Searching crystals of two elements for a target effective hole mass

The effective hole mass of 12 crystals of two elements is not yet known. One with 1.98 mₑ, within 0.08 mₑ, is wanted. They are calculated one at a time with TASK in VASP 6.6.1. Before these calculations, all crystal structures had been relaxed with HSE06.

For each candidate, the minimum direct gap is already known from earlier calculations. The values follow.

```
candidate	minimum direct gap (eV)
HfS2 (Pca2_1)	2.269
CdS (zinc blende)	2.604
SiC (P6_3mc)	4.157
MgSe (wurtzite)	5.062
CdP2 (Pna2_1)	2.430
BaO2 (I4/mmm)	3.816
GaAs (wurtzite)	1.508
PbTe (rock salt)	1.728
CaF2 (fluorite)	10.465
ZnTe (P6_422)	1.529
HfSe2 (Pca2_1)	1.958
BeSe (zinc blende)	6.359
```

The candidates are crystals of two elements. In earlier results for such crystals, a larger minimum direct gap mostly went with a larger effective hole mass. This rule guides the search.

The first calculation, for ZnTe, gives 0.26 mₑ. The result lies below the target. Next is BeSe, with a larger minimum direct gap of 6.359 eV. It gives 0.38 mₑ. The value is too low. So the next pick is CaF2, whose minimum direct gap is larger, at 10.465 eV. It gives 2.13 mₑ. The expected range for the minimum direct gap is 6.359 eV to 10.465 eV. It follows from the results so far and the rule that guided the search. No untried candidate lies inside it. The closest result was CaF2's, at 2.13 mₑ. The search ends here.